This section asks what pressure brings the change in volume per atom of Ti2CN (P4/mmm) to -1.88 %. A tolerance of 0.10 % applies, and the calculations use LAK in VASP. Runs can be carried out at 2, 4, 6 and 8 GPa, and at no other setting.

Starting at 2 GPa, the calculation returns -0.66 %. The first run used an extreme setting, and its value was too high. Only settings on one side therefore remain. The next run uses 6 GPa. It gives -1.94 %. At 6 GPa, the value of -1.94 % lies close enough to -1.88 %. The search is complete after two runs. Between the runs, the value would equal -1.88 % at roughly 5.81 GPa.